We determine the share of Sn replaced by Sr at which SnTe (rock salt) attains a mean nearest-neighbour distance of 3.232 Å to within 0.008 Å, using LDA in Quantum ESPRESSO 7.5. No setting other than 0, 25, 50, 75 and 100 % can be sampled.

Starting from 25 %, the calculation gives 3.158 Å. The value is too low. To learn which way to move, a second run at 75 % is made, giving 3.235 Å. The search is complete after two runs, since this value matches the target within the tolerance. By interpolation, the setting for exactly 3.232 Å is about 73.1 %.